We look for the share of Se replaced by Al that gives Se (P3_121) a lattice parameter a of 3.9294 Å, within 0.0200 Å, using rVV10 calculations in the unnamed plane-wave code. The settings that can be run are 0, 3.7, 5.56 and 11.11 %, and nothing in between.

A first calculation at 3.7 % yields 4.1855 Å. This is too high, and a single run does not show which way to go, so a second run is made at 5.56 %. It gives 4.1421 Å. Right direction, but not far enough yet. A run at 11.11 % gives 3.9211 Å. This result lies within the tolerance, and the search ends here.